# On the share of Ni replaced by Al required for a chosen lattice parameter b in BaNiO2 (Cmcm)

The aim is to find the share of Ni replaced by Al at which BaNiO2 (Cmcm) has a lattice parameter b of 9.254 Å, to within 0.004 Å. Each run uses r2SCAN in the unnamed plane-wave code. No setting other than 0, 6.25, 12.5 and 25 % is available for a run.

The first run, at 6.25 %, gives 9.278 Å. The value is above the target, but the direction of change is not yet known. At 25 %, a second run gives 9.337 Å. The result went the wrong way, so the next setting, 0 %, lies on the other side. It gives 9.254 Å. The target was 9.254 Å. This result is within the tolerance, so no further run is needed.